Aim: to find which of 9 films that contain tungsten has a surface energy of 1.03 J/m², within 0.07 J/m². The surface energy is calculated with PET-OMat-S in UPET, one candidate at a time. Values of mean nearest-neighbour distance from earlier calculations are given for all candidates in the table below.

\begin{tabular}{lrrr}
\hline
candidate & crystal structure & film & mean nearest-neighbour distance (Å) \\
\hline
WP(100) & Pnma & 5.8 Å & 2.45 \\
WSi2(100) & I4/mmm & 9.7 Å & 2.58 \\
Al12W(001) & Im-3 & 11.3 Å & 2.71 \\
TaW2Si6(100) & C2/m & 15.8 Å & 2.60 \\
Ta4W(100) & I4/m & 3.6 Å & 2.66 \\
HfWO4(101) & P4/mmm & 5.8 Å & 2.14 \\
WSiGe(100) & Cmcm & 9.2 Å & 2.57 \\
IrWO5(010) & Amm2 & 5.9 Å & 1.91 \\
Ni2WMo2(100) & C2/m & 7.9 Å & 2.56 \\
\hline
\end{tabular}

Earlier results for films that contain tungsten show that those with a larger mean nearest-neighbour distance mostly have a higher surface energy. This guides the choice of candidates.

1. The search starts with Ta4W(100), which gives 2.83 J/m².
2. Since the value lies above the target, HfWO4(101) is chosen for its smaller mean nearest-neighbour distance of 2.14 Å. Its result is 1.03 J/m².

This crystal meets the target of 1.03 J/m², which concludes the search after two runs.